**Target volume per atom for SrSe (rock salt): search over share of Se replaced by S**

At which share of Se replaced by S does the volume per atom of SrSe (rock salt) reach 28.45 Å³, within 0.20 Å³? Calculations with PET-OMat-S+D3(BJ) in UPET answer this. The available settings are 0, 25, 50, 75 and 100 %. Runs at other settings are not possible.

Run 1 at 25 %: 29.32 Å³. To find the direction from a result that is too high, a second run is made at 0 %, giving 30.06 Å³. From a straight line through the last two results, the target lies near 54 %. At 50 %, the closest available setting, the result is 28.49 Å³. This is within the tolerance, so the search ends.